For Ga2CdS4 (I-4), the density is to be brought to 4.357 g/cm³ within 0.030 g/cm³ by choosing the pressure. Runs use PET-OMAD-S in UPET 0.3.1. The available settings are 0, 1.5, 3 and 6 GPa, and no others.

First run at 0 GPa: the result is 4.062 g/cm³.

The value so far is too low. Since pressure raises the density, the next setting is 3 GPa, on the side this points to. It gives 4.339 g/cm³. This lies close enough to the target of 4.357 g/cm³, and the search stops after two runs.